Calculations with PBEsol in Quantum ESPRESSO were performed for one candidate at a time, to identify which of 10 crystals of space group C2/c has a minimum direct gap of 2.59 eV within 0.07 eV. Structural relaxation was carried out beforehand with PBE. The mean atomic mass of each candidate, known beforehand, is listed below.

| candidate | mean atomic mass (u) |
|---|---|
| InAuO3 | 71.96 |
| Hg2As3I | 125.47 |
| Ca3Al2N4 | 25.58 |
| GaAuO3 | 62.94 |
| Ca3Ga2N4 | 35.08 |
| Mg3Al2N4 | 20.32 |
| Li2TaNbO6 | 38.37 |
| Ca3In2N4 | 45.10 |
| TaNbAg2O6 | 58.56 |
| Ca3Sc2N4 | 29.57 |

Among crystals of space group C2/c, a higher mean atomic mass has mostly gone with a smaller minimum direct gap in earlier results, and the selection was made accordingly.

For Ca3Ga2N4, the first candidate, the calculated minimum direct gap is 1.87 eV.

To raise the result, a candidate with a lower mean atomic mass was selected: Mg3Al2N4, with 20.32 u. It gives 2.64 eV.

The result matches the target of 2.59 eV within the tolerance, so this is the crystal sought.